**Exercise: screening crystals that contain tantalum by electronic permittivity**

The task is to find, among 13 crystals that contain tantalum, one whose electronic permittivity is 5.2 to within 0.1. Each candidate is calculated in turn with PBE in Quantum ESPRESSO 7.5. For each candidate, the band gap is available from earlier calculations, as listed here.

| candidate | structure | band gap (eV) |
|---|---|---|
| TaInO4 | Cmmm | 2.471 |
| NaTaO3 | P4/mbm | 2.336 |
| Ba2YTaO6 | Fm-3m | 3.458 |
| TaTl3Se4 | I-43m | 2.259 |
| Ba2ScTaO6 | P4/mmm | 1.134 |
| TaCu3S4 | P-43m | 1.917 |
| TaAlPb2O6 | P4/mmm | 1.621 |
| KTaO3 | cubic perovskite | 2.158 |
| TaCu3Se2S2 | Cmm2 | 1.699 |
| KTaO3 | Cmcm | 4.175 |
| YTaO4 | P2/c | 4.085 |
| TaAlO4 | I-4m2 | 2.424 |
| Ta2O5 | Cmmm | 2.207 |

Earlier calculations on crystals that contain tantalum show that the electronic permittivity mostly decreases as the band gap increases. This rule, which we apply only to crystals that contain tantalum, guides the choice.

1. We start with TaTl3Se4. The calculation gives 7.3.
2. We are above the target, so we move to YTaO4, with a larger band gap of 4.085 eV. Its result is 4.6.
3. The linear estimate from the last two results is a band gap of about 3.679 eV. We take Ba2YTaO6, whose band gap of 3.458 eV is nearest, and obtain 4.6.
4. Too low. We therefore choose TaInO4, whose band gap is smaller (2.471 eV), and find 5.0.
5. We are below the target, so we move to NaTaO3, with a smaller band gap of 2.336 eV. Its result is 5.2.

That matches the target of 5.2, and the search is complete.